To find which of 11 crystals that contain oxygen reaches a minimum direct gap of 1.7 eV, to within 0.1 eV, the candidates go through RPBE+U calculations in VASP 6.6.1 one at a time. The atomic positions and cell shapes were taken from PBE relaxations done beforehand.

We already have the mean atomic mass of each crystal, as listed here.

```
candidate   structure  mean atomic mass (u)
ZnCdO2           P3m1                 52.45
Sr2HfTiO6        Pmm2                 49.76
Na3BiO4         I-42m                 42.74
TaNbV2O10          Pm                 38.27
Na3PO4          I-42m                 20.49
MgZnO2           P3m1                 30.42
BaZrAl2O6         R32                 37.85
ZnSnO2           P3m1                 54.02
Na3VO4          I-42m                 22.99
Mg3CdGe4O8         Pm                 37.74
BaTiAl2O6         R32                 33.52
```

Within crystals that contain oxygen, earlier results link a higher mean atomic mass to a smaller minimum direct gap in most cases. That link steers the choice.

The first candidate is Na3PO4, with a minimum direct gap of 4.2 eV. The value is above the target, so the next choice is Na3BiO4, with a higher mean atomic mass of 42.74 u, and it gives 1.7 eV. That matches the target of 1.7 eV within the tolerance, so the search ends with this crystal.